Using PET-MAD-S 1.6 in UPET, we determined the strain along [001] under uniaxial stress required for the density of WSi2 (I4/mmm) to equal 10.12 g/cm³ within 0.01 g/cm³. Runs are available at -3.6, -2.4, -1.2 and 0 % and at no other settings.

We began at 0 %, which yielded 9.96 g/cm³.

The current result was too low, and given that stretching a crystal usually lowers its density, the appropriate next setting was -2.4 %. This run returned 10.11 g/cm³.

With this value inside the tolerance, the search was concluded.